Here the goal is a Drude plasma energy of 3.396 eV for MgNi3C (Pm-3m), within 0.008 eV, and the setting to vary is pressure. All runs use PBE in VASP. As for the grid, it covers 0, 3, 6, 9 and 12 GPa and nothing in between, since no other settings could be run.

First try: 0 GPa, which gives 3.279 eV. With the first run at the end of the range already too low, the search could only move one way. Running 6 GPa gave 3.365 eV. Drawing a straight line through the last two points puts the target near 8.2 GPa. At 9 GPa, the closest setting available, the result is 3.401 eV. Close enough: the result is within tolerance, and three runs were needed in total.